### Selecting from crystals of space group Pm by effective electron mass

Which of 13 crystals of space group Pm has an effective electron mass of 0.48 mₑ? A deviation of up to 0.06 mₑ is accepted. The effective electron mass is computed with rev-vdW-DF2 in VASP 6.6.1, for one crystal after another.

The table below gives the known minimum direct gap of each candidate. The values are taken from earlier calculations.

```
candidate	minimum direct gap (eV)
MoSiAs2O8	1.647
ZrHfSn2S8	1.184
Pb8Te3Se4S	0.325
Au2C2SN2O	1.833
WSiP2O8	1.288
CrMo3O12	1.346
HfPtSe2S2	0.672
Ge3SnS4	1.192
WMo3Te4Se4	0.911
Cu2C2SN2O	2.169
Sn4SeS3	0.890
Ge3SnAsS2Cl	0.636
Ag2C2SN2O	2.336
```

Among crystals of space group Pm, a larger minimum direct gap mostly goes with a larger effective electron mass. The search uses this to choose the next candidate.

The first calculation is for Au2C2SN2O. The effective electron mass is 0.89 mₑ.

The target is lower than this result. The next choice is CrMo3O12, whose minimum direct gap is smaller, at 1.346 eV. It gives 1.45 mₑ.

CrMo3O12 breaks the expected tendency. Its result is further from the target than before. The minimum direct gap is therefore not the only factor. Since the value is too high, the next crystal needs a smaller minimum direct gap. Pb8Te3Se4S has a minimum direct gap of 0.325 eV. Its calculated value is 0.13 mₑ.

The linear estimate through the last two points is a minimum direct gap of about 0.596 eV. No remaining candidate matches it exactly. Ge3SnAsS2Cl is nearest, at 0.636 eV, and gives 0.39 mₑ.

The last two results define a straight line in minimum direct gap. This line meets the target near 0.744 eV. HfPtSe2S2 is nearest to that, at 0.672 eV, and gives 0.52 mₑ.

This is the crystal the search was looking for. It was found after five runs.